**CoSi2 (fluorite): finding the pressure that gives a chosen Fermi velocity**

Which pressure gives CoSi2 (fluorite) a Fermi velocity of 8.035 ×10⁵ m/s, within 0.008 ×10⁵ m/s? To find out, we ran r2SCAN calculations in VASP 6.6.1 at several settings. Only the settings 0, 2, 4 and 6 GPa were available for the runs.

A first calculation at 2 GPa gives a value of 7.927 ×10⁵ m/s.
That result is too low. To see which direction raises it, a second run is made at 6 GPa, giving 8.032 ×10⁵ m/s.
This lies within the tolerance, which completes the search.